To find the biaxial strain in the (10-10) plane at which the strain normal to the plane of ZnCd2Te2Se (P3m1) comes to 0.736 % (within 0.200 %), I did a series of PBEsol calculations with GPAW. Keep in mind that the calculations can only be done at -1.6, -0.8, +0.8 and +1.6 %.

Starting at +0.8 %, the calculation gave −0.793 %. With the current value too low, and given that a crystal that is stretched in a plane usually gets thinner across it, the sensible next step was −1.6 %. It produced 1.643 %. A linear estimate from the last two runs gives about −0.71 %. Running at −0.8 %, the nearest setting available, gave 0.810 %. With that, the target of 0.736 % is met within the tolerance, and the search is done.